Searching crystals that contain silicon for a chosen band gap

The search covers 11 crystals that contain silicon, looking for one with a band gap of 6.23 eV, within 0.10 eV. Each candidate is calculated separately with HSE03 in VASP. These calculations start from structures that had already been relaxed with PBEsol.

The following table lists the known mean atomic mass of each candidate.

| candidate | structure | mean atomic mass (u) |
|---|---|---|
| ZrPdSi | half-Heusler | 75.24 |
| Si3Ge2Sn | P3m1 | 58.04 |
| Hf2Si2GeSnN8 | Pm | 51.18 |
| Si2Ge2Sn | Cm | 64.03 |
| CoIrSi2 | P2_1 | 76.83 |
| Hf3Si3N8 | P-6 | 52.27 |
| HfSi2GeSn2N8 | Pm | 46.91 |
| La2Si3N4O3 | P-42_1m | 38.84 |
| Si2GeO6 | C222 | 24.98 |
| Si4GeSnN8 | Pm | 29.70 |
| Si2Sn | I-4m2 | 58.29 |

The search is guided by earlier results for crystals that contain silicon, in which a higher mean atomic mass usually came with a smaller band gap. The search starts with Si3Ge2Sn, whose band gap turns out to be 0.52 eV. The value falls short, which calls for a lower mean atomic mass. Next comes Si4GeSnN8, with 29.70 u, and it yields 3.99 eV. Since the result is too low, the search turns to Si2GeO6, whose mean atomic mass is lower at 24.98 u. Its result is 6.26 eV. The value lies within the tolerance, which makes this crystal the answer to the search.